This search determines the strain along [1-100] under uniaxial stress that brings the mean nearest-neighbour distance of MgZn5O6 (P3m1) to 1.970 Å (tolerance 0.001 Å). Each run is a PBEsol calculation in VASP. Runs are available only at -3, -1.5, 0, +1.5 and +3 %.

Run 1 at 0 %: 1.973 Å. The last result is too high. Given that stretching a crystal usually moves its atoms apart, the search continues with -3 %. The result there is 1.967 Å. A linear estimate from the last two runs puts the target near -1.5 %. The closest setting available is -1.5 %, and it yields 1.970 Å. This meets the target of 1.970 Å within the allowed deviation. No further runs are needed.